We look for the biaxial strain in the (10-10) plane at which the minimum direct gap of AlAs (wurtzite) reaches 1.667 eV, within 0.020 eV, using PBEsol in VASP 6.6.1. Any run has to use one of 0, +1.2, +2.4 and +3.6 %.

The first run, at +3.6 %, gives 1.195 eV. Because the first run already sat at one end of the range and came out too low, the search can only move to one side. With +2.4 %, the result is 1.435 eV. Next, a linear estimate: about +1.2 %. The nearest available setting is +1.2 %, and it gives 1.661 eV. This lies within the tolerance of the target, so the search ends after three runs.